The goal is to find the biaxial strain in the (0001) plane that gives Ti3CN2 (P-3m1) a density of 5.14 g/cm³, within 0.01 g/cm³. Calculations with PBE in Quantum ESPRESSO are used for this. The calculations can only be done at -0.8, 0, +0.8 and +1.6 %.

The first calculation is at 0 %. The result is 5.20 g/cm³. So far the result is too high. Since stretching a crystal usually lowers its density, the next setting should be +0.8 %. The run with +0.8 % gives 5.14 g/cm³. This is within the tolerance. The search is complete.